Among 15 crystals of space group P6/mmm, one with a density of 6.04 g/cm³ is wanted, to within 0.30 g/cm³. The density is obtained for each candidate in turn with PBE, using VASP 6.6.1. Known values of mean atomic mass for the candidates are as follows.

```
candidate,mean atomic mass (u)
AlSe,53
ErBe,88
Sc2GaS,48
TlPdN,108
Li3ScPb2,80
RbGe2Sb3,99
SrZrO2,53
Ni2Os,103
ZrC3,32
GeCl2,48
Lu3Y2F,120
BiSb2Se,133
Ge3Cl2,58
AuW2N3,101
NbC4,28
```

Earlier results for crystals of space group P6/mmm show that those with a higher mean atomic mass mostly have a higher density. This trend, which holds for crystals of space group P6/mmm, guides the choice of candidates. For AuW2N3, the first candidate, the density comes out at 11.72 g/cm³. Since the result exceeds the target, GeCl2 is chosen next for its lower mean atomic mass of 48 u. Its value is 3.73 g/cm³. A straight line through the last two results puts the target at a mean atomic mass of about 63 u. Of the candidates left, Ge3Cl2 comes closest (58 u), and it gives 3.43 g/cm³. This goes against the rule of thumb: Ge3Cl2 lies further from the target, showing that mean atomic mass is not the whole story. The search goes on. Since the result falls short of the target, Li3ScPb2 is chosen next for its higher mean atomic mass of 80 u. Its value is 6.10 g/cm³. The search therefore ends here, after four runs, with this crystal as the answer.